### Adjusting the biaxial strain in the (001) plane to reach a target density in BaTiO3 (Amm2)

We look for the biaxial strain in the (001) plane at which BaTiO3 (Amm2) has a density of 6.206 g/cm³. A result within 0.010 g/cm³ of this counts as a match. All runs use PBEsol in VASP. Only the following settings are open to us for calculations: -2.4, -1.6, -0.8 and 0 %. Any answer must come from one of these.

The search starts at -2.4 %, where the result is 6.239 g/cm³. At this point the result is too high. Here a basic fact helps us: stretching a crystal usually lowers its density. Following it, we choose -0.8 % for the next run and obtain 6.099 g/cm³. The results at -2.4 % and -0.8 % lie on either side of the target. A setting between them, -1.6 %, is the natural next choice. It gives 6.170 g/cm³. The search ends without a matching setting. The target of 6.206 g/cm³ lies between the results for -2.4 % and -1.6 %, which are neighbouring settings, but neither result is within the tolerance. The closer of the two is -2.4 %, with 6.239 g/cm³. A straight line between the two results would reach the target at about -2.02 %.